At which shear strain between [001] and [110] does the minimum direct gap of YN (rock salt) reach 1.576 eV, within 0.004 eV? Calculations with DSH in the unnamed plane-wave code answer this. These calculations use structures previously relaxed with HSE06. The choice is limited to 0, +1.12, +2.25 and +3.38 %, since runs are possible only there.

Starting at 0 %, the value is 1.627 eV. At the first setting, which lies at one end of those available, the value is too high. It follows that the next candidate is +1.12 %. This run gives 1.602 eV.

Through the last two results, a straight line meets the target at about +2.3 %, so the next run is at +2.25 %. It gives 1.575 eV. That is close enough to 1.576 eV. The search needed three runs in all.